The volume per atom of Si3GeC2 (Cmc2_1) is to reach 11.888 Å³ within 0.060 Å³. The pressure needed is found by calculations with PBEsol in GPAW. The available settings are limited to 0, 4, 8 and 16 GPa.

The first run, at 0 GPa, gives 13.077 Å³. It is known that pressure lowers the volume per atom. With the value too high, this favours 4 GPa, which gives 12.711 Å³. A straight line through the last two runs reaches the target at about 13.0 GPa. The nearest available setting, 16 GPa, gives 11.904 Å³. The search is complete after three runs, as this result lies within tolerance.